## Finding the thickness of a film with (10-11) faces that gives CaMg2Sb2 (P-3m1) the wanted band gap

To find out at which thickness of a film with (10-11) faces the band gap of CaMg2Sb2 (P-3m1) equals 1.51 eV within 0.01 eV, a series of HSE06 runs was made in VASP 6.6.1. The crystal structures were relaxed with r2SCAN before these calculations. Runs exist for 7.1, 10.6, 14.2 and 17.7 Å and for no other settings.

The first run, at 14.2 Å, gives 1.54 eV. Too high so far. To see which way the value moves, we add a run at 17.7 Å, which gives 1.51 eV. That is within the tolerance, so the search stops here.